At which pressure does the mean nearest-neighbour distance of ZrTi2Pb3O9 (Cmmm) come to 2.0983 Å, within 0.0007 Å? This question is addressed by MACE-MPA-0 calculations performed with MACE. The search is restricted to the discrete settings 0, 2.5, 5 and 7.5 GPa.

The first calculation, at 0 GPa, gives 2.1081 Å.
The present value is too high. Because pressure usually brings the atoms closer together, the appropriate next setting is 5 GPa, and this yields 2.0982 Å.
Agreement with 2.0983 Å is thus achieved within the tolerance, concluding the search after two runs.